At which share of Sb replaced by As does the longitudinal speed of sound of GaAlSb2 (Cm) come to 4.594 km/s, within 0.040 km/s? We answer this with PET-OMAD-S runs in UPET 0.3.1. We can run the calculations only at 0, 25, 50, 75 and 100 %.

We begin with 100 %, which yields 5.052 km/s. The first run sits at an end of the available settings and comes out too high. That leaves settings on one side only. Next is 75 %, which gives 4.816 km/s.

The linear estimate from the last two runs points to 51 %. We run at 50 %, the closest setting we have, and get 4.578 km/s. The result falls within the tolerance, and the search ends.